Calculations with vdW-DF2 in SIESTA determine the ionisation energy of 9 films that contain gallium, one at a time, until one comes to 5.906 eV, within 0.040 eV. All calculations use crystal structures relaxed previously with PBEsol.

Below is the band gap of each candidate, taken from earlier calculations.

\begin{tabular}{lrrr}
\hline
candidate & crystal structure & film & band gap (eV) \\
\hline
GaInP2(110) & I-42d & 4.0 Å & 1.841 \\
InGaZnO4(11-20) & R3m & 6.6 Å & 1.650 \\
GaInSbAs(11-20) & R3m & 4.3 Å & 1.169 \\
Ga2O3(100) & C2/m & 11.9 Å & 2.135 \\
GaInN2(11-20) & P3m1 & 5.0 Å & 0.549 \\
AlGaInN3(11-20) & P3m1 & 6.5 Å & 1.164 \\
GaAgSe2(110) & I-42d & 8.4 Å & 1.423 \\
Al2Ga2InP5(11-20) & R3m & 3.9 Å & 2.083 \\
GaN(10-10) & wurtzite & 8.3 Å & 1.612 \\
\hline
\end{tabular}

Earlier data on films that contain gallium show that the ionisation energy is mostly higher where the band gap is larger. This holds for films that contain gallium and directs the search.

1. For InGaZnO4(11-20), the first candidate, the ionisation energy comes out as 6.627 eV.
2. The target lies below this value, so AlGaInN3(11-20), at a smaller band gap of 1.164 eV, is calculated next: 5.684 eV.
3. A straight line through the last two points suggests a band gap of about 1.278 eV, so GaInSbAs(11-20), with 1.169 eV, is next. It gives 4.963 eV.
4. With GaInSbAs(11-20), the result moves the wrong way despite the rule of thumb, so the band gap does not explain everything. The search proceeds. With the value too low, the next candidate is GaN(10-10), with a larger band gap (1.612 eV). It yields 5.914 eV.

The search ends with this crystal, which meets the target of 5.906 eV after four runs.